### Target maximum gap near the Fermi level: a search through chlorine-doped crystals

Among 8 chlorine-doped crystals, one with a maximum gap near the Fermi level of 1.299 eV is sought. The tolerance is 0.100 eV. Calculations use r2SCAN in VASP and cover one candidate per run.

Input data: the change in volume per atom of each candidate, from earlier calculations.

```
candidate   crystal structure                      defect  change in volume (%)
BaWO4                  I4_1/a  Cl-doped, cell of 24 atoms                   3.3
ZnCd3Se2S2               P3m1  Cl-doped, cell of 32 atoms                   1.1
GeO2                   rutile  Cl-doped, cell of 24 atoms                   8.6
ZnCdO2                    R3m  Cl-doped, cell of 28 atoms                   3.7
Zr3TiO8                 I-42m  Cl-doped, cell of 24 atoms                   7.1
Cd4Te3Se                 Pmm2  Cl-doped, cell of 32 atoms                   1.5
PbSbS2Br                 C2/m  Cl-doped, cell of 30 atoms                   3.2
Pb4Se3S                P4/mmm  Cl-doped, cell of 32 atoms                   0.3
```

Earlier results for chlorine-doped crystals show a trend. Those with a larger change in volume per atom mostly have a larger maximum gap near the Fermi level. This guides the choice of candidates.

The first candidate is Cl-doped ZnCd3Se2S2. Its maximum gap near the Fermi level comes out as 0.979 eV.

The value lies below the target. So the next candidate should have a larger change in volume per atom. Cl-doped PbSbS2Br is chosen, at 3.2 %. Its result is 1.273 eV.

This crystal matches the target of 1.299 eV. The search is complete after two runs.